**Picking a crystal by its effective electron mass from among crystals of space group I-4m2**

Among 9 crystals of space group I-4m2, I looked for an effective electron mass of 1.399 mₑ to within 0.050 mₑ, calculating one candidate at a time with PBEsol in SIESTA. I used crystal structures that had already been relaxed with PBE.

For each candidate, the minimum direct gap is known from earlier calculations. Here are the values.

```
candidate    minimum direct gap (eV)
Zn4CdSe5                       0.992
Ga3In2P5                       0.969
TaInSi2O8                      3.690
YScAl2Ga4N8                    2.200
ScTaSi2O8                      3.657
TaAlSi2O8                      4.050
Zr2SiSnO8                      3.312
Ga5As4P                        0.390
Al2Ga3P5                       1.450
```

Among crystals of space group I-4m2, earlier results suggest that a larger minimum direct gap mostly goes with a larger effective electron mass. That gave me a way to choose. The first candidate is Al2Ga3P5, and its effective electron mass comes out as 0.314 mₑ. The result is below the target, so I picked TaInSi2O8, whose minimum direct gap is larger at 3.690 eV. It gives 1.380 mₑ. So this is the crystal the search was meant to find.